Search over thickness of a film with (001) faces for a chosen mean nearest-neighbour distance of Pd (fcc)

I looked for the thickness of a film with (001) faces that gives Pd (fcc) a mean nearest-neighbour distance of 2.7242 Å, allowing 0.0004 Å either way. The calculations use PBEsol in the unnamed plane-wave code. The available runs cover 5.8, 7.8, 9.7 and 11.6 Å and nothing in between.

At 9.7 Å the result is 2.7213 Å.

Since the result is too low and one point gives no direction, I add a run at 11.6 Å. It gives 2.7244 Å.

This lies close enough to the target of 2.7242 Å, and I stopped after two runs.